We need the pressure that brings the volume per atom of ScTaGe2O6 (Fm-3m) to 12.55 Å³, within 0.02 Å³. Runs are made with PBEsol in GPAW. The run grid is fixed at 0, 1.5, 3 and 4.5 GPa. Points between these settings cannot be run.

The first run is at 0 GPa. It gives 12.67 Å³.

It is known that pressure lowers the volume per atom. The value is too high, so 3 GPa is the next setting. It gives 12.46 Å³.

By a straight line through the last two results, the target lies at about 1.7 GPa. Closest setting: 1.5 GPa. It gives 12.56 Å³.

The target was 12.55 Å³. This result is within the tolerance, so the search stops.